We search 12 crystals of three elements for a minimum direct gap of 3.117 eV, within 0.100 eV, calculating one candidate at a time with PBEsol in Quantum ESPRESSO 7.5.

Each candidate has already had its formation energy calculated, and these earlier results are summarised below.

| candidate | formation energy (eV/atom) |
|---|---|
| Ba2AuAs (Heusler) | -0.934 |
| Cd5Te3Se2 (I-4m2) | -0.429 |
| Ca3VN3 (Cmcm) | -1.181 |
| Pb2SeS (Pmn2_1) | -0.542 |
| Sc2InN3 (P3m1) | -1.164 |
| BaZnO2 (R-3m) | -1.954 |
| SrHfS3 (cubic perovskite) | -1.744 |
| GaBiO3 (cubic perovskite) | -1.417 |
| Cd2HgF6 (P-3m1) | -1.909 |
| Ga3B2N5 (I-4m2) | -0.616 |
| KLiSe2 (P6_3/mmc) | -0.830 |
| Cu2AgBr3 (I-4m2) | -0.337 |

Since earlier results for crystals of three elements show that a higher formation energy mostly comes with a smaller minimum direct gap, we choose the next candidate with this in mind. The search starts with Ca3VN3, for which the result is 1.014 eV. The result is too low, so we pick BaZnO2, which has a lower formation energy of -1.954 eV/atom. Its calculation gives 3.152 eV. This crystal satisfies the target of 3.117 eV, which ends the search.